# Locating a target band gap among crystals that contain aluminium

Calculations with PBE+D3(BJ) in GPAW 26.7.0, made for one candidate at a time, are to find which of 12 crystals that contain aluminium has a band gap of 0.7 eV, within 0.1 eV. The crystal structures had been relaxed beforehand with r2SCAN.

The mean atomic mass of each candidate is already known and is listed below.

```
candidate	mean atomic mass (u)
AlGa3AsP3 (Cm)	50.5
Al2AsP (Pm)	40.0
Al5GaSb6 (Cm)	77.9
AlAgTe2 (I-42d)	97.5
AlGaS3 (Cc)	38.6
AlGaAsP (Pmm2)	50.7
AlIn2Sb2As (F222)	95.8
Al2SbP (Pm)	51.7
Al2GaBAs4 (Cm)	54.3
GaAlSb2 (Cm)	85.1
AlGaInSb2As (C222)	88.3
Al6SbAs2P3 (Pm)	43.9
```

Earlier results for crystals that contain aluminium show that those with a higher mean atomic mass mostly have a smaller band gap. This relation guides the choice among the candidates.

For GaAlSb2, the first candidate, the calculated band gap is 0.0 eV. This is too low, so a crystal with a lower mean atomic mass comes next: Al2GaBAs4, with a mean atomic mass of 54.3 u. It gives 0.3 eV. Since the value is too low, Al6SbAs2P3 is chosen next for its lower mean atomic mass of 43.9 u. It yields 0.7 eV. The value matches 0.7 eV within the tolerance, so this is the crystal sought.